For BeO (wurtzite), the question is which strain along [0001] under uniaxial stress gives a uniaxial stress of -3.91 GPa, within 0.70 GPa. Calculations with PBEsol+D3(BJ), run in SIESTA, are used to answer it. Keep in mind that runs exist only for -1.6, -0.8, +0.8 and +1.6 %, so the answer must be one of these settings.

Run one is made at +0.8 %. It gives 3.80 GPa. Because more stretching needs more tensile stress, a result that is too high tells us which side to search on. The next run uses -1.6 % and gives -7.18 GPa.

The last two results, joined by a straight line, reach the target at about -0.89 %. Taking the nearest available setting, -0.8 %, gives -3.80 GPa. This is within the tolerance, so the search ends here.